Task: determine the biaxial strain in the (001) plane for which the mean nearest-neighbour distance of Mn6AlGa (Cmmm) equals 2.5468 Å to within 0.0020 Å, using PBEsol calculations in VASP. The available settings are 0, +0.8, +1.6 and +2.4 %. Runs cannot be performed anywhere else.

The first run, at +1.6 %, gives 2.5587 Å.
The value so far is too high. Since stretching a crystal usually moves its atoms apart, the next setting to try is 0 %, which gives 2.5348 Å.
A straight line through the two latest results meets the target near +0.80 %, so the next run is at +0.8 %: 2.5466 Å.
This is within the tolerance of the target, so the search ends here.